How the share of Al replaced by Ga sets the lattice parameter c of Al3Cu (C2/m)

We set out to find which share of Al replaced by Ga gives Al3Cu (C2/m) a lattice parameter c of 4.845 Å, within 0.002 Å, by calculating with MACE-MPA-0 in MACE 0.3.16. The choice is limited, as the calculations can be carried out only at 0, 2.08, 3.33 and 5.56 %.

We begin at 0 %, which yields 4.810 Å. The search began at an extreme setting, and the result came out too low. That leaves settings on one side only. Trying 2.08 % next gives 4.820 Å. That moved in the right direction but fell short, so we go further, to 5.56 %, and get 4.845 Å. Close enough to the target of 4.845 Å, that result ends the search.